Finding the right effective electron mass among crystals of space group Cmmm

To find which of 12 crystals of space group Cmmm reached an effective electron mass of 0.51 mₑ, within 0.02 mₑ, candidates were calculated singly with PBEsol in Quantum ESPRESSO 7.5.

Earlier calculations had already given the minimum direct gap of each candidate, as listed below.

| candidate | minimum direct gap (eV) |
|---|---|
| InTl2I3 | 1.2 |
| BaSr2Ti3O9 | 2.0 |
| MgZnF4 | 4.9 |
| Ca3Ti2SnO9 | 2.8 |
| Sr2Cl2O | 3.8 |
| TlBiCl4 | 1.6 |
| ScAsO4 | 0.7 |
| ScSbO4 | 1.6 |
| Ca2Cl2O | 3.9 |
| TiSnS2O2 | 0.5 |
| Ba2Cl2O | 3.2 |
| BaCa2Ti3O9 | 2.1 |

The choice of candidates drew on a pattern seen earlier in crystals of space group Cmmm: where the minimum direct gap was larger, the effective electron mass was mostly larger as well.

The first candidate was BaCa2Ti3O9, with an effective electron mass of 0.55 mₑ. Since the value was above the target, BaSr2Ti3O9 was tried next, with a smaller minimum direct gap of 2.0 eV. The result was 0.56 mₑ. Contrary to the rule of thumb, BaSr2Ti3O9 took the value further from the target. The minimum direct gap alone did not decide the outcome, and the search continued. With the result too high, the next pick was TlBiCl4, whose minimum direct gap was smaller at 1.6 eV. It gave 0.50 mₑ. This was the crystal in question, since its value lay within the tolerance of the target.